Finding the pressure that gives GaN (zinc blende) the wanted mean nearest-neighbour distance

The question here is at which pressure the mean nearest-neighbour distance of GaN (zinc blende) reaches 1.925 Å, within 0.001 Å. I answer it with calculations using Tersoff in LAMMPS 22 Jul 2025. The calculations can be set up at 0, 2, 4, 6 and 8 GPa, and at no other settings.

The run at 0 GPa comes out at 1.948 Å. So far the result is too high. It is known that pressure usually brings the atoms closer together. That points to 2 GPa as the next setting, and it gives 1.942 Å. Linearly, the last two runs point to about 7.7 GPa. The run at 8 GPa, as close as the settings allow, gives 1.925 Å. This meets the target of 1.925 Å within the tolerance, which ends the search.